We want to find, among 13 crystals that contain palladium, one whose elastic constant C33 is 151 GPa to within 8 GPa. Each candidate is calculated in turn with PET-OMat-S in UPET.

For each candidate, the formation energy is known from earlier work, and the table below summarises it.

| candidate | structure | formation energy (eV/atom) |
|---|---|---|
| LaPd2Si | R-3m | -0.8416 |
| Co3Pd | R-3m | 0.0811 |
| Ti2ZnPd | P4mm | -0.4168 |
| PdRuMo2 | P4/mmm | 0.2339 |
| Ni2PdPt | I4/mmm | -0.0435 |
| AlCuPd2 | I4/mmm | -0.6364 |
| Pd3Pt3Si2Ge | P-62m | -0.6218 |
| FePd | R-3m | -0.0019 |
| YAl3NiPd | P6_3/mmc | -0.7283 |
| SrZnPdGe2 | I-4m2 | -0.5507 |
| Fe2Pd3 | I4/mmm | -0.0305 |
| MnFeNi4Pd2 | P4/mmm | -0.1012 |
| In3Ag2Au3Pd4 | P-3m1 | -0.2965 |

Among crystals that contain palladium, a higher formation energy has mostly gone together with a higher elastic constant C33 in earlier results. We use this to choose the next candidate. The search begins with Fe2Pd3, at 182 GPa. Because the result is too high, we choose MnFeNi4Pd2 next, whose formation energy of -0.1012 eV/atom is lower. Its value is 227 GPa. Contrary to the rule of thumb, MnFeNi4Pd2 takes us further from the target, which shows that the formation energy alone does not decide the outcome. We carry on from here. Because the result is too high, we choose Ti2ZnPd next, whose formation energy of -0.4168 eV/atom is lower. Its value is 155 GPa. That matches the target of 151 GPa closely enough, and this crystal is the one the search was after.